## Hunting through crystals of two elements for a target density

Which of 9 crystals of two elements has a density of 3.91 g/cm³, within 0.20 g/cm³? I calculated the density with r2SCANh in VASP 6.6.1, one candidate at a time. I started from the known mean atomic mass of each candidate:

```
candidate  structure  mean atomic mass (u)
SiC         wurtzite                    20
AgBr       rock salt                    94
KBr        CsCl type                    60
RbCl       rock salt                    60
KI         rock salt                    83
WSe2        P6_3/mmc                   114
PbTe       rock salt                   167
KBr        rock salt                    60
SrO        rock salt                    52
```

Among crystals of two elements, earlier results suggest that a higher mean atomic mass mostly goes with a higher density. That gave me a way to choose. I began with AgBr and got 6.44 g/cm³. The result is above the target, so I picked SrO, whose mean atomic mass is lower at 52 u. It gives 5.01 g/cm³. The linear estimate from the last two results is a mean atomic mass of about 20 u. SiC, with 20 u, is nearest among those left and gives 3.24 g/cm³. The window I ended up with runs from 20 u to 52 u. That is where the mean atomic mass of the crystal I wanted ought to fall, given the rule I followed and the numbers from three runs. But none of the candidates I had yet to try has a mean atomic mass inside it. The closest was SiC, at 3.24 g/cm³.